The question was which of 9 crystals of space group P4mm had an electronic permittivity of 3.40, within 0.10. The electronic permittivity was calculated for one candidate at a time with PBE in the unnamed code.

Values of band gap from earlier calculations were available for all candidates and are given below.

\begin{tabular}{lr}
\hline
candidate & band gap (eV) \\
\hline
In2Ag2IBr2Cl & 1.1 \\
InTlBrCl & 1.7 \\
KNbO3 & 1.6 \\
PbZrO3 & 2.2 \\
K2In2IBr2Cl & 2.3 \\
In2Tl2IBr2Cl & 1.6 \\
Pb2BrClF2 & 3.0 \\
Cs2Rb2BrCl3 & 4.6 \\
PbTiO3 & 2.0 \\
\hline
\end{tabular}

The search was guided by a trend seen earlier for crystals of space group P4mm: where the band gap was larger, the electronic permittivity was mostly lower.

1. The first candidate was KNbO3, whose electronic permittivity came out as 5.34.
2. To bring the value down, Pb2BrClF2 was calculated next, its band gap being 3.0 eV and thus larger. The result was 4.77.
3. A candidate with a larger band gap was needed because the result was too high. Cs2Rb2BrCl3, with 4.6 eV, gave 2.72.

After three runs, the search ended without a match. The results so far and the rule that guided the search placed the band gap of the wanted crystal between 3.0 eV and 4.6 eV, but none of the untried candidates fell in that range. The closest result was that of Cs2Rb2BrCl3, at 2.72.